**A search over crystals of three elements for a target bulk modulus**

The goal is a bulk modulus of 66 GPa, within 5 GPa. The candidates are 10 crystals of three elements. We compute them one by one using PET-OMat-S in UPET. Earlier calculations already give the mean nearest-neighbour distance for each candidate. The table shows them.

| candidate | structure | mean nearest-neighbour distance (Å) |
|---|---|---|
| ZrHf5N6 | P2/m | 2.25 |
| Zn2TeSe | R-3m | 2.75 |
| HfAgGe | I4/mmm | 2.72 |
| TiMnP2 | P-3m1 | 2.41 |
| CoMoSi4 | R-3m | 2.33 |
| Ta3NbB4 | Pm-3m | 2.30 |
| Zr3Ta3Sn4 | Amm2 | 2.86 |
| Ta3Mn3Al2 | R3m | 2.58 |
| Mg5Co9As7 | P-6 | 2.41 |
| CrInO3 | R3c | 2.05 |

Here is a rule of thumb for crystals of three elements. When the mean nearest-neighbour distance is larger, the bulk modulus is mostly lower. Earlier results support this, and we use it to choose.

Take CoMoSi4 first. It gives 162 GPa.

The result is too high, so the next mean nearest-neighbour distance should be larger. Zn2TeSe has 2.75 Å. It gives 67 GPa.

That result falls inside the tolerance. The search ends here with this crystal, after two runs.